Which share of V replaced by Nb gives V3Sn (Pm-3n) the volume per atom we want

At what share of V replaced by Nb does V3Sn (Pm-3n) reach a volume per atom of 15.99 Å³, to within 0.20 Å³? I run PBE calculations in Quantum ESPRESSO to answer that. The available runs cover 0, 16.7, 66.7, 83.3 and 100 %, with nothing in between.

At 100 %, the first run comes out at 18.79 Å³. The first run was made at an extreme of the available settings, and the value obtained was too high. Only the settings on one side therefore remain, and 83.3 % is taken next. It gives 18.26 Å³.

Drawing a straight line through the last two results, I expect the target near 12 %. I run the nearest available setting, 16.7 %, and get 15.91 Å³. That result is close enough to 15.99 Å³, and the search ends after three runs.